The effective hole mass of GaAlN2 (P3m1) should come to 0.57 mₑ, within 0.01 mₑ. The question is which biaxial strain in the (11-20) plane achieves this. Runs with r2SCAN in VASP are used to find out. Only -1, 0, +1 and +2 % can be used. Other settings are not available for runs.

The opening run uses 0 %. It yields 0.68 mₑ.

The result lies above the target. A second setting is needed to see the trend. At +2 %, the value is 0.58 mₑ. The result meets the target of 0.57 mₑ within the tolerance. The search stops after two runs.